In this exercise, the maximum zone-centre phonon frequency without LO shift of 13 crystals of space group Cm is calculated candidate by candidate with PET-OMat-S in UPET, until one is found at 496.5 cm⁻¹ within 20.0 cm⁻¹. The table below lists the volume per atom of the candidates, as obtained in earlier calculations.

```
candidate	volume per atom (Å³)
Nb4VC2N3	10.8
Si11Sn	21.5
NbSiSnC	16.6
GeSb2Te2S2	30.9
LaTa2AlS8	24.2
AlB5P2N4	10.8
Li2Pd7Pt7	15.0
Al5In3P8	22.8
Si4PbC5	11.8
Al4AsP3	21.5
Sc4In3N7	12.2
Al3Ga2As3N2	17.8
Ga5Sb4As	28.7
```

Since earlier results for crystals of space group Cm show that a larger volume per atom mostly accompanies a lower maximum zone-centre phonon frequency without LO shift, we let the volume per atom guide the choice. For NbSiSnC, the first candidate, the maximum zone-centre phonon frequency without LO shift is found to be 755.2 cm⁻¹. The value lies above the target, which points to a crystal with a larger volume per atom. For Al5In3P8, with 22.8 Å³, the result is 436.9 cm⁻¹. The result falls short of the target. We therefore turn to Si11Sn, whose volume per atom is smaller at 21.5 Å³, and obtain 498.7 cm⁻¹. The value is within the tolerance of the target, and this crystal is the one sought.